Chlorine-doped crystals: screening for a target maximum gap near the Fermi level

Among 14 chlorine-doped crystals, we look for a maximum gap near the Fermi level of 1.53 eV within 0.10 eV, running PBE calculations in the unnamed plane-wave code for one candidate at a time.

Earlier calculations provide the change in volume per atom of each candidate, listed below.

```
candidate    crystal structure                                                              defect  change in volume (%)
LaPO4                 I4_1/amd                                          Cl-doped, cell of 36 atoms                   3.5
ZnS                        R3m                                          Cl-doped, cell of 30 atoms                   2.8
MgZnO2                    P3m1                                          Cl-doped, cell of 36 atoms                   4.5
Zn2SeS                    P3m1  Cl-doped, +1% biaxial strain in the (0001) plane, cell of 36 atoms                   0.5
BiSbTe2Se                  P-1                                          Cl-doped, cell of 30 atoms                   0.1
Na6MgO4                 P6_3mc                                          Cl-doped, cell of 44 atoms                   5.8
PbSe                 rock salt                                          Cl-doped, cell of 32 atoms                   0.3
Zn3CdTe2SeS                 Cm                                          Cl-doped, cell of 32 atoms                   3.2
YTaO4                     P2/c                                          Cl-doped, cell of 24 atoms                   9.6
Zn3SeS2                   P3m1                                          Cl-doped, cell of 48 atoms                   1.0
Al2P3H3O9               P6_3/m                                          Cl-doped, cell of 34 atoms                   5.8
NbBiO4                    Pnna                                          Cl-doped, cell of 48 atoms                   4.5
MgZnSe2                   P3m1                                          Cl-doped, cell of 36 atoms                   1.9
KYS2                      R-3m                                          Cl-doped, cell of 52 atoms                  -0.2
```

The choice follows a trend from earlier results for chlorine-doped crystals: where the change in volume per atom is larger, the maximum gap near the Fermi level is mostly larger.

The first candidate is Cl-doped BiSbTe2Se, and its maximum gap near the Fermi level comes out at 0.33 eV. Too low. We therefore turn to Cl-doped LaPO4, whose change in volume per atom is larger at 3.5 %, and obtain 2.14 eV. By linear estimate from the last two results, the target lies near a change in volume per atom of 2.4 %. The closest remaining candidate, Cl-doped ZnS at 2.8 %, gives 1.77 eV. A linear estimate from the last two results suggests a change in volume per atom of roughly 2.3 %. The closest remaining candidate is Cl-doped MgZnSe2, with 1.9 %, whose calculation yielded 1.50 eV. This is the crystal in question, and the search ends after four runs.